Target: a mean nearest-neighbour distance of 2.8199 Å ± 0.0009 Å for AuPt (WC type). Parameter varied: strain along [0001] under uniaxial stress. Method: r2SCAN, GPAW. Only the settings -1, -0.5, 0, +0.5 and +1 % are available for the calculations.

The first run is made at 0 % and gives 2.8157 Å. Below target, direction unknown. Second run at +0.5 %: 2.8116 Å. The last two runs, joined by a straight line, place the target at about −0.51 %. At −0.5 %, the nearest setting available, the result is 2.8201 Å. The result agrees with the target of 2.8199 Å to within the tolerance, so the search is complete after three runs.